Out of 12 crystals of space group R3m, we look for a crystal whose minimum direct gap comes to 5.169 eV, allowing 0.090 eV. Its minimum direct gap is computed candidate by candidate with optB86b-vdW in VASP. It should be kept in mind that the geometries come from a prior relaxation with r2SCAN.

We already have the mean atomic mass for all candidates, and it is listed below.

| candidate | mean atomic mass (u) |
|---|---|
| Zn5Te2Se3 | 82 |
| Zn4CdSe2S3 | 63 |
| YSc2AlN4 | 33 |
| Cd5Se2S3 | 82 |
| KClO3 | 25 |
| Si7Ge | 34 |
| GaAlN2 | 31 |
| Al3In2As3P2 | 60 |
| Mg4CdSe2S3 | 46 |
| Ga3B2P5 | 39 |
| ZnHgS2 | 83 |
| Ti2Pt2SiGe | 98 |

Among crystals of space group R3m, a higher mean atomic mass has mostly gone together with a smaller minimum direct gap in earlier results, and the search uses this to decide which candidate to try.

Our first calculation is for Cd5Se2S3, and it returns a minimum direct gap of 0.599 eV. Because the last value is too low, the next candidate should have a lower mean atomic mass. KClO3, at 25 u, is chosen and yields 5.157 eV. With that, the search is over, since this crystal matches the target within the tolerance after two runs.